Calculations with r2SCAN, run in the unnamed plane-wave code, can tell us at which share of Co replaced by Ni the volume per atom of Hf3Co2Si3 (Cmcm) comes to 14.95 Å³, within a tolerance of 0.01 Å³. It helps to keep in mind that the calculations cover just 0, 25, 50, 75 and 100 %, and nothing beyond these settings.

The search opens at 100 %, with a result of 15.06 Å³.

The first run already used a setting at one end of the available range, and its result came out too high. That leaves only settings on one side to try, so the next run uses 75 %. It gives 15.03 Å³.

A straight line through the last two runs reaches the target at about 8 %. The nearest available setting is 0 %, which gives 14.95 Å³.

That result lies within the tolerance, and the search ends here, after three runs.